The task is to find a crystal among 9 crystals that contain boron whose effective electron mass is 0.08 mₑ. A deviation of 0.01 mₑ is allowed. We calculate one candidate after another with PBE in the unnamed code. We start from known values. The table shows the minimum direct gap of each candidate, taken from earlier calculations.

\begin{tabular}{lr}
\hline
candidate & minimum direct gap (eV) \\
\hline
AlBPN (P3m1) & 1.290 \\
B6P (R-3m) & 2.509 \\
Al2GaBN4 (Pm) & 3.182 \\
BPO4 (I-4) & 7.404 \\
Al3Ga2BN6 (Cm) & 3.249 \\
BP (wurtzite) & 2.739 \\
B3BiO6 (C2) & 4.253 \\
Al3In2BN6 (Cm) & 1.712 \\
In3B2N5 (R3m) & 0.408 \\
\hline
\end{tabular}

We know something about crystals that contain boron from earlier results. Their minimum direct gap and effective electron mass mostly rise together. So a candidate with a larger minimum direct gap likely has a larger effective electron mass. First comes Al3Ga2BN6. The calculated effective electron mass is 0.29 mₑ. We are above the target. Next is Al3In2BN6, with a smaller minimum direct gap of 1.712 eV. Its result is 0.23 mₑ. Too high. We move to a smaller minimum direct gap and choose In3B2N5 (0.408 eV). The result is 0.09 mₑ. This crystal meets the tolerance. The search ends after three runs.